Matching a set minimum direct gap: survey of crystals that contain tin

This memo sets out a search among 12 crystals that contain tin for a minimum direct gap of 2.28 eV within 0.10 eV, calculating one candidate at a time with r2SCAN in VASP. Earlier calculations give the following values of mean nearest-neighbour distance for the candidates.

\begin{tabular}{lr}
\hline
candidate & mean nearest-neighbour distance (Å) \\
\hline
Cs2SnAs2 (Ibam) & 3.11 \\
SiSn (P6\_3mc) & 2.60 \\
Li8GeSnO8 (Amm2) & 1.88 \\
CaSn2O5 (C2/c) & 2.01 \\
Hf3SnO8 (P-43m) & 2.05 \\
Li2SnO3 (Cmc2\_1) & 1.94 \\
Si11Sn (Cm) & 2.36 \\
Ti2SnO6 (C222) & 1.82 \\
ZrGeSn2Se4S4 (C2) & 2.38 \\
Ca2ZrSnS6 (P2\_1/c) & 2.60 \\
Si6Ge5Sn (P3m1) & 2.41 \\
HfSnO4 (P2\_1/c) & 2.06 \\
\hline
\end{tabular}

Earlier results for crystals that contain tin show that those with a larger mean nearest-neighbour distance mostly have a smaller minimum direct gap. This guides the choice of candidates.

The first candidate is Si6Ge5Sn, with a minimum direct gap of 0.43 eV. The value falls short of the target. We therefore moved to CaSn2O5, whose mean nearest-neighbour distance is smaller at 2.01 Å, and obtained 2.24 eV. This is the crystal sought, and the search ends after two runs.